Goal: a formation energy of −0.247 eV/atom, within 0.020 eV/atom, among 10 crystals that contain platinum. Method rVV10, program unnamed, one crystal per run.

Candidates with their mean nearest-neighbour distance, as calculated before:

\begin{tabular}{lr}
\hline
candidate & mean nearest-neighbour distance (Å) \\
\hline
TiPtS4 (C2/m) & 2.4467 \\
ZrPt3S8 (P-3m1) & 2.4546 \\
NiPtO4 (P-3m1) & 1.9983 \\
Pt3Te2Se4 (P3m1) & 2.6321 \\
TaPtSe2S2 (C2/m) & 2.5138 \\
PtWSe2S2 (P2/m) & 2.4967 \\
Pt2Mo2Te7Se (Pm) & 2.7101 \\
PtSnS4 (P2/m) & 2.4697 \\
CdPtSb3 (I4mm) & 2.8509 \\
ZrPt3Se4S4 (P2/m) & 2.5259 \\
\hline
\end{tabular}

Among crystals that contain platinum, those with a larger mean nearest-neighbour distance have mostly had a higher formation energy in earlier results, so the search uses mean nearest-neighbour distance as a guide. The first candidate, ZrPt3S8, gives −0.704 eV/atom. To bring the result up, Pt2Mo2Te7Se is calculated next, with a larger mean nearest-neighbour distance of 2.7101 Å. It gives −0.192 eV/atom. Estimate by straight line: mean nearest-neighbour distance ≈ 2.6827 Å. Next Pt3Te2Se4 (2.6321 Å): −0.337 eV/atom. Result of the search: none. The target was −0.247 eV/atom, and the results together with the guiding rule narrowed the mean nearest-neighbour distance of the wanted crystal to the range 2.6321 Å to 2.7101 Å. The untried candidates all lie outside it. Of the three runs made, the one for Pt2Mo2Te7Se came nearest, with −0.192 eV/atom.